The question is which isotropic strain brings the volume per atom of AlN (wurtzite) to 11.60 Å³, within 0.05 Å³. Calculations with PBE in the unnamed plane-wave code answer it. Runs are possible only at 0, +0.6, +1.2, +1.8, +2.4 and +3 %.

Starting at +0.6 % yields 10.84 Å³. So far the result is too low. Since a stretched lattice has more volume per atom, the next setting is +2.4 %. It gave 11.43 Å³. The linear estimate from the last two runs is about +2.92 %. The closest setting on offer is +3 %. The result is 11.63 Å³. The value falls inside the tolerance. The search took three runs in all.